This entry finds the biaxial strain in the (001) plane at which the volume per atom of YSc5N6 (Pmmm) reaches 11.960 Å³, within 0.030 Å³. Calculations with r2SCAN in VASP 6.6.1 supply each value. Runs are possible at -1.6, -0.8, 0, +0.8 and +1.6 % only.

A first run at 0 % returns 12.023 Å³. The current value is too high. It is known that stretching a crystal usually gives it more volume. This points the search to -1.6 %, and the run there gives 11.729 Å³.

The runs at -1.6 % and 0 % enclose the target. A run at -0.8 %, between them, gives 11.873 Å³. The search ends without a match. The results for -0.8 % and 0 %, two adjacent settings, enclose 11.960 Å³ but both miss the tolerance. Of the two, 0 % comes closest with 12.023 Å³. Interpolating linearly between them gives an estimate of about -0.34 %.